We searched for the biaxial strain in the (001) plane that brings the Fermi velocity of Si (Pm-3m) to 13.681 ×10⁵ m/s within 0.010 ×10⁵ m/s, using r2SCAN in VASP 6.6.1. Runs are available only at 0, +0.75, +1.5 and +2.25 %.

At +1.5 %, the starting value is 13.519 ×10⁵ m/s.

Since the value is too low and one run leaves the direction open, we test 0 % and get 13.688 ×10⁵ m/s. This lies close enough to the target of 13.681 ×10⁵ m/s, and the search is complete after two runs.